This section determines which biaxial strain in the (001) plane brings the extinction coefficient at 589 nm of Mn4Al5Co (P4/mmm) to 2.75 within 0.01, using r2SCAN in VASP 6.6.1. Calculations are available only at -0.5, 0, +0.5 and +1 %.

At +1 %, the starting point, the value is 2.65. A value that is too low at the extreme setting of the range leaves only one direction open. The search continued with +0.5 % and obtained 2.69. Since the last step did not go far enough, the setting is advanced to 0 %, which yields 2.74. With this result inside the tolerance, the search is complete.

The table that follows gives each run from the preceding description in chronological order.

\begin{tabular}{lr}
\hline
strain (\%) & extinction coefficient at 589 nm \\
\hline
1 & 2.65 \\
0.5 & 2.69 \\
0 & 2.74 \\
\hline
\end{tabular}